Among 12 crystals of space group P3m1, we searched for one with a band gap of 0.7 eV to within 0.1 eV. Each candidate was calculated in turn with LDA as implemented in PySCF. All structures were first relaxed with PBE, a method other than the one used here. For all candidates, the mean atomic mass is known in advance, as listed below.

```
candidate   mean atomic mass (u)
Cd4Te2SeS                  102.0
YScGaN3                     40.9
Si7SnC8                     25.7
Cd5PbTe5Se                 123.9
AlBN2                       16.5
Ge5Sn                       80.3
ScAlInN3                    38.1
Hg2TeSe                    151.9
In6SbAs4P                   95.1
LaCuO2                      58.6
Cd3SeS2                     80.1
GaAlN2                      31.2
```

In earlier results for crystals of space group P3m1, crystals whose mean atomic mass is higher mostly have a smaller band gap. We rely on this trend when selecting candidates.

1. We started with AlBN2, which gave 3.9 eV.
2. The last result exceeded the target. We therefore moved to a higher mean atomic mass and calculated Cd4Te2SeS (102.0 u), obtaining 0.0 eV.
3. The last two results define a straight line that reaches the target at a mean atomic mass of about 86.7 u. The nearest remaining candidate, Ge5Sn with 80.3 u, gave 0.0 eV.
4. With the result below the target, we turned to LaCuO2, whose mean atomic mass of 58.6 u is lower. It yielded 0.0 eV.
5. To raise the result, the next candidate needed a lower mean atomic mass. ScAlInN3, with 38.1 u, gave 1.5 eV.
6. A linear estimate from the last two results places the target near a mean atomic mass of 49.0 u. The closest remaining candidate is YScGaN3 (40.9 u), which gave 0.7 eV.

It is therefore the crystal that was looked for. The search required six runs.